Screening films that contain magnesium by ionisation energy

Among 10 films that contain magnesium, I search for an ionisation energy of 5.1 eV within 0.1 eV, using r2SCAN in the unnamed plane-wave code for one candidate after another. Earlier calculations provide the band gap for each candidate, as follows.

```
candidate          crystal structure    film  band gap (eV)
ScAlMgO4(11-20)                  R3m   6.5 Å            4.3
MgVO3(010)                      Cmcm   5.1 Å            1.8
Mg2Cd3Te3Se2(010)                 Cm   6.7 Å            2.3
Mg3Zn2O5(010)                   Immm   6.4 Å            3.0
Mg2AlAgS4(100)                 I-42m   8.5 Å            2.0
MgZn2Te3(100)                   Imm2   8.7 Å            2.6
Mg2SnS3(10-10)                 P-3m1   9.8 Å            1.3
MgZn4SeS4(11-20)                 R3m   3.9 Å            3.2
MgGeN2(11-20)                   P3m1  12.8 Å            1.1
MgGaInO4(11-20)                  R3m   6.7 Å            2.3
```

In earlier results for films that contain magnesium, the ionisation energy mostly rises with the band gap, so a larger band gap points to a higher ionisation energy. I picked candidates on that basis. I start with MgGeN2(11-20), whose ionisation energy comes out at 4.8 eV. That is too low, so I take a crystal with a larger band gap next: MgVO3(010), with 1.8 eV. It gives 5.1 eV. It matches the target of 5.1 eV, so the search ends with this crystal.